So, for NaBiS2 (R-3m), we're looking for the biaxial strain in the (0001) plane where the strain normal to the plane comes out at 1.50 %, within 0.20 %. Each run is an LDA calculation in SIESTA. Our options for the calculation are -1.6, -0.8, +0.8 and +1.6 %. Any answer has to be one of these.

Our first run is at +1.6 %, and it returns -1.53 %. So far the result is too low. We know that a crystal that is stretched in a plane usually gets thinner across it. That points us to +0.8 %, which comes out at -0.76 %. A straight line through the last two runs hits the target at about -1.55 %. The nearest available setting is -1.6 %, and there we get 1.49 %. Close enough to 1.50 %, and the search ends after three runs.